Here's a search through 8 crystals of space group Pmn2_1 for a lattice parameter a of 3.63 Å (tolerance 0.02 Å). Each lattice parameter a is a PBE+D3(BJ) calculation in Quantum ESPRESSO, done one candidate at a time. The mean atomic mass is already known for every candidate:

```
candidate  mean atomic mass (u)
SnO                       67.35
GaAlN2                    31.18
PbO                      111.60
InAlN2                    42.45
Bi2S2ICl                 107.40
Al2PCl                    30.10
In2PBr                    85.13
Sn2BrN                    82.83
```

The earlier results for crystals of space group Pmn2_1 point to a trend: a higher mean atomic mass mostly goes along with a larger lattice parameter a. That's what guides the choice here.

I started with In2PBr, which gives 3.85 Å. Since the result is above the target, I picked a crystal with a lower mean atomic mass, SnO with 67.35 u, and got 3.36 Å. From the last two results, a linear estimate gives a mean atomic mass of about 77.15 u. Of the remaining crystals, Sn2BrN is nearest with 82.83 u. Its result is 3.64 Å. This crystal fits 3.63 Å, which means the search is over after three runs.